The target is a minimum direct gap of 0.904 eV for Zn2TeS (P-4m2), within 0.005 eV. The setting to vary is the biaxial strain in the (001) plane. Each run uses PBEsol in Quantum ESPRESSO. Runs are possible only at -1.5, 0, +1.5 and +3 %.

Start at +3 %. The result is 0.936 eV. The first value was too high, and it came from an end setting. Only one direction is open. The next run uses 0 % and gives 0.873 eV. Draw a straight line through the last two results. It meets the target near +1.5 %. So the next run is at +1.5 %, which gives 0.906 eV. The value lies within the tolerance, so we stop.